Here is the question. At which biaxial strain in the (001) plane does the strain normal to the plane of Y3ScCu4 (Im-3m) reach 2.289 %, within 0.300 %? We answer it with r2SCAN calculations in the unnamed code. There are runs at -3, -1.5, +1.5 and +3 %. Those are the only settings we can use.

Start with -1.5 %. The value comes out at 1.536 %. Right now we are too low. From physics, a crystal that is stretched in a plane usually gets thinner across it. So the next run should use -3 %. That run gives 2.969 %. We have bracketed 2.289 % between -3 % and -1.5 %. There is no setting between these two. Neither result is close enough. The best we have is -3 %, at 2.969 %. Interpolating linearly, the target would sit at about -2.3 %.